Which of 13 films with (0001) faces has a surface energy of 0.71 J/m², within 0.05 J/m²? We calculated the surface energy with PET-OMat-S in UPET, one candidate at a time. Values of the mean nearest-neighbour distance from earlier calculations are collected for all candidates in the following table.

```
candidate       crystal structure    film  mean nearest-neighbour distance (Å)
Mn3Sn(0001)              P6_3/mmc   6.5 Å                                2.635
Cu2Sn3(0001)             P6_3/mmc  12.6 Å                                2.665
In3Ni2(0001)                P-3m1  15.9 Å                                2.651
Au(0001)                      hcp   7.2 Å                                2.916
WSi2(0001)                 P6_422   8.9 Å                                2.518
Fe2Ni9Pt(0001)              P-3m1  12.4 Å                                2.496
Ag(0001)                      hcp  14.4 Å                                2.928
VAlO3(0001)                   R-3   4.5 Å                                1.869
LiMg2(0001)              P6_3/mmc  22.7 Å                                3.059
Ni(0001)                      hcp  14.1 Å                                2.467
LiAg2(0001)                 P-3m1  20.4 Å                                2.757
CrSi2(0001)                P6_222   6.4 Å                                2.450
La2O3(0001)                 P-3m1   6.0 Å                                2.434
```

For films with (0001) faces, earlier results indicate that the surface energy is mostly lower where the mean nearest-neighbour distance is larger. The search made use of this relation.

The first candidate, Fe2Ni9Pt(0001), gives a surface energy of 2.20 J/m². Since the result is too high, LiMg2(0001), whose mean nearest-neighbour distance is larger at 3.059 Å, was calculated next, giving 0.64 J/m². A straight line through the two most recent results meets the target at a mean nearest-neighbour distance near 3.034 Å. The nearest remaining candidate, Ag(0001) with 2.928 Å, gives 0.69 J/m². As this value matches the target within the tolerance, the search ends with this crystal, after three runs in total.